This section determines the biaxial strain in the (001) plane at which SiGe (Iba2) attains a mean nearest-neighbour distance of 2.4263 Å, with a tolerance of 0.0010 Å. All runs use MACE-MPA-0 in MACE. Only the settings 0, +1.2, +2.4 and +3.6 % can be computed.

The first run, at 0 %, gives 2.4000 Å. The current value is too low. Since stretching a crystal usually moves its atoms apart, the setting should move accordingly. The next run uses +1.2 %. Its value is 2.4116 Å. By a linear estimate, the target lies at about +2.7 %. The closest setting we can use is +2.4 %, which gives 2.4207 Å. A straight line through the last two runs reaches the target at about +3.1 %. The nearest available setting is +3.6 %, and it gives 2.4260 Å. With this result the target is met within the tolerance. In total the search took four runs.